This search looks for a minimum direct gap of 1.402 eV, within 0.200 eV, among 11 crystals of space group C2. Each candidate is calculated in turn with revPBE in GPAW 26.7.0. The crystal structures were relaxed beforehand with PBEsol. The table below lists the known mean atomic mass of each candidate.

| candidate | mean atomic mass (u) |
|---|---|
| LiAsP3HO10 | 21 |
| Li2TaNbO6 | 38 |
| Hf3Si3N8 | 52 |
| ZnHg2Te3 | 142 |
| LiTaP3HO10 | 28 |
| Si3Ge3N8 | 30 |
| V2AlGaSe8 | 69 |
| Zr3Si3N8 | 34 |
| TaNbAl2S8 | 49 |
| SiO2 | 20 |
| Sc2Cu2SeS3 | 49 |

The choice of candidates follows a trend in earlier results for crystals of space group C2. There, a higher mean atomic mass mostly comes with a smaller minimum direct gap.

We compute SiO2 first and obtain 6.566 eV. This exceeds the target. The next candidate has a higher mean atomic mass. We choose ZnHg2Te3, with 142 u, which yields 0.832 eV. This falls short of the target. The next candidate has a lower mean atomic mass. We choose V2AlGaSe8, with 69 u, which yields 0.170 eV. V2AlGaSe8 does not follow the trend. Its result moves away from the target, so the mean atomic mass is not the sole guide. The search goes on. Since the value is below the target, we try Sc2Cu2SeS3, with a lower mean atomic mass of 49 u. This gives 1.343 eV. This crystal is therefore the one sought, and the search ends.